# Exercise: screening crystals that contain nitrogen by band gap

Calculations with PBEsol in the unnamed code, one candidate at a time, are used to find which of 16 crystals that contain nitrogen has a band gap of 0.96 eV, within 0.20 eV. The following table gives the known mean atomic mass of each candidate.

| candidate | mean atomic mass (u) |
|---|---|
| LaTiO2N (Imma) | 46.6 |
| BN (P6_422) | 12.4 |
| Al2GaN3 (Cm) | 27.6 |
| GaAl3N4 (P-43m) | 25.8 |
| Hf3Al3W2Mo2N10 (P1) | 65.8 |
| ScAl3N4 (P1) | 22.7 |
| Ga3InN (Pm-3m) | 67.6 |
| Cr3GeN (P-42_1m) | 48.5 |
| ScAl7N8 (P3m1) | 21.6 |
| Zr2N2S (P-3m1) | 48.5 |
| LaTiO2N (P2_1) | 46.6 |
| Sr2TaNO3 (Immm) | 59.7 |
| BN (P4_2/mnm) | 12.4 |
| BN (Fmm2) | 12.4 |
| W2N (P-3m1) | 127.2 |
| Ta2N (CdI2 type) | 125.3 |

For crystals that contain nitrogen, earlier results suggest that the band gap tends to be smaller when the mean atomic mass is higher. We let this guide the search.

Our first choice is Al2GaN3, which gives 3.26 eV. Too high. We therefore choose Ga3InN, whose mean atomic mass is higher (67.6 u), and find 0.00 eV. From a straight line through the last two results we estimate a mean atomic mass of 55.8 u. The nearest candidate left is Sr2TaNO3, with 59.7 u, giving 0.59 eV. Since the value is too low, we look for a lower mean atomic mass. Zr2N2S, at 48.5 u, gives 0.53 eV. The result for Zr2N2S moved away from the target, against the rule of thumb. So the mean atomic mass is not all that counts, and we continue. We are below the target, so we move to LaTiO2N (Imma), with a lower mean atomic mass of 46.6 u. Its result is 0.95 eV. Since this crystal meets the target, the search is finished after five runs.